## In search of the right strain along [11-20] under uniaxial stress: the transverse strain of TaSi5SnC5 (P3)

The aim here is to find the strain along [11-20] under uniaxial stress at which TaSi5SnC5 (P3) attains a transverse strain of 0.4 %, to within 0.1 %. The answer comes from calculations with PBE, run in VASP 6.6.1. Calculations are available only at the following settings: -3, -1.5, +1.5 and +3 %.

The search begins at −3 %, where the result is 0.9 %. It is well established that a crystal that is stretched in one direction usually shrinks across it. As the current result was too high, the setting +1.5 % was the sensible next choice, and it returned −0.5 %. The two latest results, joined by a straight line, suggest about −1.4 %. At −1.5 %, the closest available value, the calculation gives 0.5 %. This meets the target within the tolerance, and three runs were needed in all.